### Si3Ge5 (P-43m): the share of Si replaced by C that gives a chosen estimated Vickers hardness

At which share of Si replaced by C does the estimated Vickers hardness of Si3Ge5 (P-43m) come to 9.0 GPa? The tolerance is 0.3 GPa. Runs are done with PET-OMat-S in UPET 0.3.1. Calculations can be done for 0, 33.3, 66.7 and 100 % and for no other settings.

The search starts at 33.3 %, which gives 8.1 GPa. The value lies below the target. A second run at 66.7 % should show the direction. It gives 8.9 GPa. The value is within the tolerance. The target was 9.0 GPa. Runs made: two runs.